# Selecting from crystals that contain silver by volume per atom

The target is a volume per atom of 20.690 Å³, within 0.600 Å³. The candidates are 10 crystals that contain silver. Each run uses PET-MAD-S 1.6+D3(BJ) in UPET 0.3.1 on one candidate.

For every candidate, the mean atomic mass is already known. It is given in the table below.

```
candidate           mean atomic mass (u)
Cs2AgSbI6 (Fm-3m)                 125.69
MgAg2GeTeS3 (Cc)                   67.06
RbAgB2F8 (Amm2)                    30.58
AgCl (wurtzite)                    71.66
V2AgHO6 (R3)                       30.68
Ag5Br4F (I4/mmm)                   87.80
GaAgTeS (R3m)                      84.31
Ga2CuAgTe3Se (Pc)                  96.58
Cs2AgSbCl6 (Fm-3m)                 70.81
AgBiCl4 (C2/m)                     76.44
```

Within crystals that contain silver, the volume per atom is mostly larger where the mean atomic mass is higher. This rule from earlier results directs the search.

The search starts with AgCl. The result is 26.340 Å³.

The value is above the target. The next candidate should have a lower mean atomic mass. MgAg2GeTeS3 has 67.06 u, and it gives 23.699 Å³.

This result is too high. A crystal with a lower mean atomic mass is therefore next. This is V2AgHO6, with a mean atomic mass of 30.68 u. It gives 10.533 Å³.

The search ends without a match. The results so far place the wanted mean atomic mass between 30.68 u and 67.06 u. None of the untried candidates has a mean atomic mass in that range. The closest result is that of MgAg2GeTeS3, at 23.699 Å³. The search used three runs in total.